The biaxial strain in the (0001) plane at which W3MoS8 (P-6m2) reaches a target density

Runs with PBE+D3(BJ) in VASP 6.6.1 are used to determine the biaxial strain in the (0001) plane at which W3MoS8 (P-6m2) has a density of 6.85 g/cm³, within 0.03 g/cm³. Results can only be obtained for 0, +1.5, +3 and +4.5 %.

The search begins at 0 %, which gives 7.20 g/cm³. At this stage the result is too high. It is known that stretching a crystal usually lowers its density, so the search moved to +3 %, which gave 6.85 g/cm³. The result is within the tolerance, and no further runs are needed.